Identifying, among point defects in crystals that contain bismuth, a crystal with the required defect formation energy

Calculations with UPET, using PET-OMat-S, are performed candidate by candidate in order to find which of 13 point defects in crystals that contain bismuth has a defect formation energy of 1.04 eV, within 0.10 eV.

From earlier work, the outward shift of the neighbours is available for each of the candidates, and is collected in the following table.

```
candidate     crystal structure                                                              defect  mean outward shift of neighbours (Å)
TiPbBi2O6                    R3                          Bi vacancy (site 1 of 2), cell of 29 atoms                                   0.3
CoBi                  NiAs type                                        Co vacancy, cell of 31 atoms                                   0.0
KBi2                cubic Laves                                  K-on-Bi antisite, cell of 24 atoms                                   0.1
BiSb3Te3Se3                   –  Se-on-Sb antisite (next to 1 Se and 5 Te), sheet, cell of 20 atoms                                   0.1
Li4InAg2Bi                  R3m  Li-on-Ag antisite (next to 1 Bi, 3 In and 10 Li), cell of 32 atoms                                   0.0
MnBi2Te4                      –                  Te vacancy (next to 3 Mn), sheet, cell of 27 atoms                                   0.2
AgBiP2Se6                     –            Bi-on-Se antisite (3-fold site), sheet, cell of 30 atoms                                   0.0
Pt4Bi7Sb                     R3                  Sb-on-Pt antisite (next to 6 Bi), cell of 24 atoms                                   0.2
Bi2Sb2Te3Se3                  –         Sb vacancy (next to 1 Se and 5 Te), sheet, cell of 19 atoms                                   0.1
ScAl2BiO6                    R3                          Al vacancy (site 2 of 2), cell of 39 atoms                                   0.2
In2Ni6BiSb                 Pmm2                          In vacancy (site 2 of 2), cell of 29 atoms                                   0.1
Na2AgBi3S6                 C2/m                          Bi vacancy (site 1 of 2), cell of 23 atoms                                   0.1
ZnSnBi2                     R3m         Sn-on-Bi antisite (next to 1 Sn and 3 Zn), cell of 28 atoms                                  -0.1
```

Earlier results for point defects in crystals that contain bismuth show that those with a larger outward shift of the neighbours mostly have a higher defect formation energy, and this guides the choice of candidate.

The first candidate is the Li-on-Ag antisite in Li4InAg2Bi, whose defect formation energy comes out at 0.00 eV.

This is too low, so a crystal with a larger outward shift of the neighbours is taken next: the K-on-Bi antisite in KBi2, whose outward shift of the neighbours is 0.1 Å. It gives 1.00 eV.

The K-on-Bi antisite in KBi2 meets the target with 1.00 eV, after two runs.